The question is simple: for which number of layers does the minimum direct gap of SnSe (Pnma) come to 1.790 eV, within a margin of 0.010 eV? Calculations with GLLB-SC in GPAW supply the answer. The crystal structures had already been relaxed with rev-vdW-DF2 before these calculations were made. Only certain settings are open to the calculations here, namely 1, 2, 3 and 4 layers.

The first run, at 2 layers, gives 1.748 eV.

Too low, then. Since one result says nothing about the direction of change, a further run follows at 1 layer, producing 1.786 eV.

This falls within the tolerance of the target, and the search ends after two runs.